# Control of density in AlCuCl4 (P2/m) by strain along [100] under uniaxial stress

The aim is to find the strain along [100] under uniaxial stress that brings the density of AlCuCl4 (P2/m) to 3.167 g/cm³ with a tolerance of 0.007 g/cm³. Calculations are carried out at the PBE+D4 level in CP2K 2026.2. No settings other than -2.4, -1.2, 0, +1.2 and +2.4 % were included in the calculations.

An initial run at −1.2 % yields 3.132 g/cm³.

The present value is too low. Because stretching a crystal usually lowers its density, the appropriate next setting is −2.4 %, and this yields 3.166 g/cm³. The target is reproduced within the tolerance, and the search terminates at this point.